Which pressure gives H9C14I (Pnma) a lattice parameter c of 4.3761 Å? A deviation of up to 0.0200 Å is accepted. The lattice parameter c is calculated with rVV10 in the unnamed plane-wave code. Calculations can be done for 0, 1.5, 3 and 6 GPa and for no other setting.

A first calculation at 0 GPa gives 4.7828 Å. Current value: too high. Because pressure usually shortens the lattice parameters, we move to 3 GPa. Result: 4.5792 Å.

By a linear estimate, the target lies at about 6.0 GPa. The closest available setting is 6 GPa, and it gives 4.3860 Å. Close enough to the target of 4.3761 Å. The search ends after three runs.